Which of the films that contain antimony has the wanted ionisation energy?

The aim here is to find, among 12 films that contain antimony, one with an ionisation energy of 4.655 eV to within 0.030 eV. Each candidate is calculated in turn using LDA in GPAW 26.7.0. The crystal structures had been relaxed beforehand with PBEsol.

From earlier calculations, we have the following values of band gap for the candidates.

```
candidate            crystal structure                    film  band gap (eV)
Ga2In2SbAsN2(11-20)                  –  7 Å, Sb at the surface          0.172
Ga3SbAsP(11-20)                   P3m1                   4.1 Å          1.373
GaInSb2(11-20)                    P3m1                   8.9 Å          0.894
GaInSbN(11-20)                     R3m                   3.9 Å          1.553
B10Sb2P3N5(11-20)                    –  7 Å, Sb at the surface          0.367
Bi2Sb2Te3Se3(010)                 C2/m                   4.2 Å          1.234
KSbF6(001)                       Fm-3m                  13.6 Å          5.185
GaAlSb2(11-20)                     R3m                   8.7 Å          0.654
Na2Mg2SbAs(110)                   Pmma                   6.7 Å          0.530
Ga2SbAs(11-20)                     R3m                   8.3 Å          0.711
Al2GaSb3(010)                     Imm2                  13.0 Å          0.561
Bi3SbTe4Se2(010)                    Cm                   8.6 Å          0.401
```

Earlier results for films that contain antimony show that those with a larger band gap mostly have a higher ionisation energy, which helps guide the choice here.

First up is Ga3SbAsP(11-20), which gives 5.395 eV. With the result above the target, we try Ga2SbAs(11-20), whose band gap of 0.711 eV is smaller. Its result is 4.934 eV. The last two results, joined by a straight line, suggest a band gap of about 0.310 eV. The closest remaining match is B10Sb2P3N5(11-20), with 0.367 eV, giving 4.671 eV. This candidate meets the target. For B10Sb2P3N5(11-20) we obtain 4.671 eV, and the search ends after three runs.